### Search over share of Ga replaced by Al for a chosen density of LaGaO3 (R-3c)

This section looks for the share of Ga replaced by Al that gives LaGaO3 (R-3c) a density of 6.66 g/cm³, within 0.04 g/cm³. All runs use PBEsol in VASP 6.6.1. Calculations are available only at 0, 25, 50, 75 and 100 %.

A first calculation at 25 % yields 7.12 g/cm³.

This is above the target. A second point is needed to see the trend. At 75 % the value is 6.77 g/cm³.

The last two runs define a straight line. It meets the target at about 91 %. The next run is at 100 %, the nearest available setting, and gives 6.58 g/cm³.

The search ends without a match. The results for the adjacent settings 75 % and 100 % bracket the target of 6.66 g/cm³. Both miss the tolerance. The nearer result is 6.58 g/cm³, from 100 %. A straight line between them crosses the target at about 89 %.